The task is to find the biaxial strain in the (0001) plane at which the density of Na3LiICl3 (R3m) reaches 2.715 g/cm³, to within 0.005 g/cm³. Calculations with PBEsol in VASP are used to answer it. The settings that can be calculated are -1, 0, +1 and +2 %. Values in between cannot be run.

Starting at 0 %, the value obtained is 2.776 g/cm³.

It is known that stretching a crystal usually lowers its density. As the present value is too high, the next run uses +2 %, which returns 2.713 g/cm³.

This meets the target of 2.715 g/cm³ within tolerance. The search is complete after two runs.

For exactly 2.715 g/cm³, interpolation between the runs gives a setting of about +1.94 %.